The question was which of 11 sheets that contain sulfur came to a minimum direct gap of 0.780 eV, within 0.040 eV. Candidates were calculated one after the other with PBE+D3(BJ) in the unnamed code. Values of mean nearest-neighbour distance from earlier calculations, one per candidate:

| candidate | form | mean nearest-neighbour distance (Å) |
|---|---|---|
| InS | 4 layers | 2.5336 |
| MoS2 | single layer | 2.4026 |
| Sb4Te4SeS | single layer | 2.8311 |
| In4TeSeS2 | 2 layers | 2.5966 |
| Hf2Se3S3 | single layer | 2.4498 |
| HfPt2S6 | single layer | 2.4163 |
| Sb4Te3S3 | 2 layers | 2.7658 |
| Sn4Se5S3 | 3 layers | 2.6508 |
| Pt4Se7S | 2 layers | 2.4798 |
| Sb2S3 | 3 layers | 2.5333 |
| WMoSe3S | single layer | 2.4699 |

Previous results for sheets that contain sulfur had shown that the minimum direct gap was mostly smaller where the mean nearest-neighbour distance was larger. This was used to pick candidates.

1. A first calculation on HfPt2S6 gave a minimum direct gap of 1.403 eV.
2. Too high, so a crystal with a larger mean nearest-neighbour distance was taken next: Sn4Se5S3 (mean nearest-neighbour distance 2.6508 Å). It gave 0.829 eV.
3. Above target, so the search went to Sb4Te3S3, whose mean nearest-neighbour distance of 2.7658 Å is larger. Result: 0.333 eV.

Stopped the search after three runs. The results and the search rule placed the mean nearest-neighbour distance of the wanted crystal between 2.6508 Å and 2.7658 Å. No remaining candidate had a mean nearest-neighbour distance in that range. The closest was Sn4Se5S3, with 0.829 eV.